Screening crystals that contain silicon for a specified density

Among 14 crystals that contain silicon, a crystal is sought with a density of 4.105 g/cm³, within a tolerance of 0.100 g/cm³. The density of each candidate is calculated in turn with r2SCAN, using VASP 6.6.1. Each candidate is listed below with its mean atomic mass, which does not need to be calculated.

\begin{tabular}{lrr}
\hline
candidate & structure & mean atomic mass (u) \\
\hline
Ca2SiO4 & P6\_3mc & 24.6 \\
ZnAg2SiS4 & Pc & 54.7 \\
MgSiSbAs & I2\_12\_12\_1 & 62.3 \\
ZnCu2SiS4 & I-4 & 43.6 \\
Si4Ge3Sn2C3 & Cm & 50.3 \\
Si7Ge & P-43m & 33.7 \\
SiGeSn2Te8 & Pmmm & 113.2 \\
TiPdSi2 & P4/mmm & 52.6 \\
BaSiSO6 & F-43m & 32.6 \\
ZrSi7C8 & Pm & 24.0 \\
NbMoSi4 & Cmme & 50.2 \\
YRu3Si2 & P6/mmm & 74.7 \\
Si2Ge & P3m1 & 42.9 \\
HfTiSi2 & R-3m & 70.6 \\
\hline
\end{tabular}

Earlier results for crystals that contain silicon show that those with a higher mean atomic mass mostly have a higher density, and this guides the choice of candidates.

The first candidate is ZnAg2SiS4, for which the density comes out as 4.364 g/cm³.

The result lies above the target. A candidate with a lower mean atomic mass is therefore selected, namely Si4Ge3Sn2C3, at 50.3 u, and its calculation yields 4.885 g/cm³.

With Si4Ge3Sn2C3, the result moves away from the target, in contrast to what the rule of thumb suggests. Since the mean atomic mass is clearly not decisive by itself, the search is continued. Since the value exceeds the target, the next candidate should have a lower mean atomic mass. The choice falls on Si7Ge (33.7 u), which gives 2.736 g/cm³.

A linear estimate from the last two results suggests a mean atomic mass of roughly 44.3 u. Among the candidates left, ZnCu2SiS4 (43.6 u) is nearest, and its calculation yields 4.043 g/cm³.

This identifies the crystal sought, and the search concludes after four runs.